## Share of P replaced by As required for a target density in Al2B3P5 (Cm)

A target density of 2.69 g/cm³, with a tolerance of 0.09 g/cm³, is set for Al2B3P5 (Cm). The required share of P replaced by As is located by calculations with PBEsol in GPAW 26.7.0. Runs are possible only at the following settings: 0, 40, 60, 80 and 100 %.

At 60 %, a value of 3.88 g/cm³ is obtained in the first run. The value lies above the target. To establish the direction, a further run is made at 40 %, which gives 3.52 g/cm³. The direction of the last step was correct, though not sufficient. At 0 %, further along, 2.72 g/cm³ is obtained. The tolerance is met, and the search is concluded after three runs.